This study addressed the biaxial strain in the (001) plane required for a minimum direct gap of 2.66 eV in BaSrTi2O6 (Pm), within 0.01 eV. The minimum direct gap was calculated with PBEsol using Quantum ESPRESSO. The geometries were taken from an earlier relaxation with PBE. Only the settings -1.2, 0, +1.2 and +2.4 % were available for the calculations.

The starting point was 0 %, with a result of 2.63 eV. The result fell short of the target. Since one run could not indicate the direction, a further run followed at +1.2 %, which gave 2.39 eV. The previous step moved away from the target. A run on the opposite side, at -1.2 %, yielded 2.66 eV. This value fell within the tolerance, so the search was concluded after three runs.